Which of the films that contain tellurium has the wanted ionisation energy?

The task is to pick from 15 films that contain tellurium the one whose ionisation energy comes within 0.04 eV of 5.49 eV. Calculations with PBE in CP2K are run for one candidate at a time. We start from structures that had already been relaxed with PBEsol. For each candidate, the band gap has been calculated before, and we gather these values in the table below.

| candidate | crystal structure | film | band gap (eV) |
|---|---|---|---|
| HgCdTe2(11-20) | P3m1 | 6.9 Å | 1.52 |
| GaCuTeSe(010) | Cc | 12.3 Å | 0.88 |
| Cd2Hg3Te3Se2(100) | Imm2 | 6.8 Å | 1.00 |
| Pb5TeS4(110) | I4/m | 20.1 Å | 0.57 |
| Sn2TeSe(11-20) | R-3m | 4.3 Å | 1.01 |
| LiTa2AgTe6(010) | C2/m | 3.7 Å | 0.47 |
| GaAgTe2(110) | I-42d | 6.7 Å | 0.81 |
| Ge4SnTe4Se(11-20) | R3m | 6.3 Å | 0.45 |
| PdPtTe4(001) | P2_1/c | 6.6 Å | 0.25 |
| Ge4Sn2Te3Se3(010) | Cm | 12.5 Å | 0.45 |
| Bi2Sb2Te5Se(010) | Cm | 6.4 Å | 0.17 |
| Pb2Bi2Te5(010) | Cm | 12.7 Å | 0.74 |
| Sc2GeTe2Se2(100) | Imm2 | 14.0 Å | 0.33 |
| Zn5Te4Se(100) | I-4 | 4.7 Å | 2.00 |
| CdPb3Te4(100) | C2/m | 14.6 Å | 0.81 |

Earlier results for films that contain tellurium show that those with a larger band gap mostly have a higher ionisation energy, and we use this to guide the choice among the candidates. We start with GaAgTe2(110), for which the calculation gives 4.93 eV. That falls short, so we pick a candidate with a larger band gap, namely HgCdTe2(11-20) (1.52 eV), which yields 5.23 eV. This is too low, so we turn to a crystal with a larger band gap: Zn5Te4Se(100), whose band gap is 2.00 eV. It gives 5.46 eV. The result meets the condition, so this is the crystal sought, found after three runs.